The aim is to find the biaxial strain in the (001) plane at which the band gap of GeSnO4 (P2_1/c) reaches 1.130 eV, within 0.030 eV. Calculations with PBEsol in the unnamed code are used. Calculations are available only at -1.6, -0.8, 0, +0.8 and +1.6 %.

At 0 %, the first run yields 0.964 eV. This is too low, and one run does not show which way to go. A second run at +1.6 % gives 0.675 eV. A straight line through the last two runs reaches the target at about −0.92 %. The nearest available setting, −0.8 %, gives 1.122 eV. The result meets the target of 1.130 eV within tolerance, so the search stops here, after three runs.